The task is to set the pressure so that the lattice parameter a of CaO (rock salt) is 4.777 Å, give or take 0.007 Å. We use PW91 calculations in GPAW 26.7.0. The runs are limited to 0, 4, 8 and 12 GPa.

The first run is at 0 GPa. It gives 4.831 Å. The result was too high, so the setting had to change. From physics, pressure usually shortens the lattice parameters. This points to 4 GPa, which gave 4.775 Å. That is close enough to the target of 4.777 Å. The search stops here.